MgAlGaO4 (Imma), minimum direct gap. Want 4.11 eV, within 0.02 eV. Will scan biaxial strain in the (001) plane. AM05 calculations in SIESTA 5.4.2. Relaxation was done separately, with PBEsol. The available settings are -1.5, 0, +1.5 and +3 %. Nothing in between can be run.

First calculation at 0 % gives 3.93 eV.

Value too low so far. Direction unknown, so tried −1.5 %. Got 4.10 eV. The result is within the tolerance. The search is finished after two runs.